Using VASP with PBEsol, several runs were made to find the biaxial strain in the (100) plane at which Ta2MoO8 (Cmm2) has an effective hole mass of 2.456 mₑ, allowing a difference of 0.009 mₑ. Calculations can only be carried out at the following settings: 0, +0.8, +1.6 and +2.4 %.

The first run, at 0 %, gives 2.395 mₑ. Since the first result was too low and it came from the setting at the very end of the range, the search had to move in the only direction left. This led to +1.6 %, which gave 2.514 mₑ. A straight line through the last two runs reaches the target at about +0.82 %. The nearest setting available is +0.8 %, which gives 2.458 mₑ. This meets the target: at +0.8 %, the value is 2.458 mₑ, after three runs in total.